### Target band gap: a search among crystals of space group Amm2 that contain carbon

Search over 9 crystals of space group Amm2 that contain carbon. Target band gap: 2.17 eV within 0.10 eV. Each candidate is a separate GFN1-xTB calculation in tblite 0.8.0.

The table lists the mean atomic mass of all candidates, known beforehand.

```json
[
  {"candidate": "HfSi3C4", "mean atomic mass (u)": 38.8},
  {"candidate": "GeC7", "mean atomic mass (u)": 19.6},
  {"candidate": "ZrSi3C4", "mean atomic mass (u)": 27.9},
  {"candidate": "SiC7", "mean atomic mass (u)": 14.0},
  {"candidate": "TiSi3C4", "mean atomic mass (u)": 22.5},
  {"candidate": "GeSnC14", "mean atomic mass (u)": 22.5},
  {"candidate": "Si3PbC4", "mean atomic mass (u)": 42.4},
  {"candidate": "Ge7C", "mean atomic mass (u)": 65.1},
  {"candidate": "Si3SnC4", "mean atomic mass (u)": 31.4}
]
```

Among crystals of space group Amm2 that contain carbon, a higher mean atomic mass mostly goes with a smaller band gap. This is known from earlier results. The search uses it to pick candidates.

HfSi3C4 is calculated first. It gives 1.24 eV. That is too low. Next comes a crystal with a lower mean atomic mass: Si3SnC4, at 31.4 u. It gives 1.59 eV. A straight line through the last two results puts the target at a mean atomic mass of about 19.1 u. GeC7 comes nearest among those left, at 19.6 u. It gives 2.22 eV. This is the crystal the search was for. The search ends.